The question addressed here was at which share of S replaced by As the density of states near the Fermi level of PtSeS (sheet) would equal 0.279 states/eV per atom to within 0.020 states/eV per atom. It was answered with optB88-vdW calculations in CP2K 2026.2. These calculations were performed on structures previously relaxed with PBEsol. The grid of settings comprised 0, 8.33, 12.5 and 25 % only.

The search began at 25 %, where the value was 0.428 states/eV per atom.

Since the result from the extreme setting used first was too high, all remaining candidates lay on one side of it. The run with 12.5 % followed and yielded 0.321 states/eV per atom.

From the last two points, a linear estimate put the target at roughly 7.6 %. The closest setting, 8.33 %, was used next and gave 0.274 states/eV per atom.

The result met the target of 0.279 states/eV per atom within the tolerance, so no further runs were made.

In the order of execution, the runs described in this section were as follows.

| share replaced (%) | DOS within 0.4 eV of the Fermi level (states/eV per atom) |
|---|---|
| 25 | 0.428 |
| 12.5 | 0.321 |
| 8.33 | 0.274 |